Biaxial strain in the (001) plane required for a target volume per atom in Cu3Ag3Sn2 (Pm)

Calculations with PET-OMat-S, carried out in UPET 0.3.1, were used to determine the biaxial strain in the (001) plane at which the volume per atom of Cu3Ag3Sn2 (Pm) equals 17.212 Å³ within 0.007 Å³. The search is restricted to the computed settings, namely -1, 0, +1 and +2 %.

At +1 %, the initial calculation yields 17.159 Å³.

As stretching a crystal usually gives it more volume, and the value obtained so far was too low, the search continued with +2 %. The result was 17.210 Å³. This value lies within the tolerance of the target, and the search stops after two runs.